### Selecting from crystals that contain aluminium by mean nearest-neighbour distance

Among 15 crystals that contain aluminium, we seek one whose mean nearest-neighbour distance is 1.93 Å, to within 0.03 Å. Runs in CP2K 2026.2 with LDA give the mean nearest-neighbour distance candidate by candidate.

Already known for each candidate is the mean atomic mass, listed here:

```
candidate          mean atomic mass (u)
AlGa3P4 (Amm2)                    45.01
Al2Ge2Se5 (P-3m1)                 66.01
Al5GaAs6 (Pmm2)                   54.51
AlSe (Pnnm)                       52.98
AlCu3Ag4 (Pmm2)                   81.14
ZnAlGaO4 (R3m)                    32.30
InAlSb2 (P3m1)                    96.33
Al4GaAs5 (R3m)                    55.23
AlGa2In2Sb5 (R3m)                100.49
Sc2AlB3N6 (P3m1)                  19.45
Al2Ge2S5 (P-3m1)                  39.95
AlGaSbAs (Pm)                     73.35
ScAlO3 (Cm)                       23.99
Al3InSb4 (Amm2)                   85.35
AlGaCu2O4 (P-3m1)                 35.97
```

Earlier results on crystals that contain aluminium guide the selection. Where the mean atomic mass is higher, the mean nearest-neighbour distance is mostly larger as well. The first calculation treats Al2Ge2Se5 and yields 2.61 Å. That is too high, so the next candidate has a lower mean atomic mass: Sc2AlB3N6, at 19.45 u. It gives 1.77 Å. The last two results, joined by a straight line, call for a mean atomic mass near 28.32 u. Among the candidates left, ZnAlGaO4 at 32.30 u comes nearest and gives 1.91 Å. The result matches the target of 1.93 Å within the tolerance. This is the crystal the search looks for.